Finding the pressure that gives CS2 (Cmce) a chosen band gap

We look for the pressure at which the band gap of CS2 (Cmce) reaches 4.495 eV within 0.090 eV, and answer this with GLLB-SC calculations in GPAW. A relaxation with HSE06+D3 provides the crystal structures used here. The available settings are 0, 1.5, 3 and 6 GPa, and no others.

A first calculation at 0 GPa gives 5.178 eV. A first result above the target at the outermost setting leaves only one direction open. The search therefore turns to 3 GPa and finds 4.011 eV. A straight line through the last two runs reaches the target at about 1.8 GPa. The nearest available setting is 1.5 GPa, and it gives 4.454 eV. The value falls within the tolerance, and the search concludes here.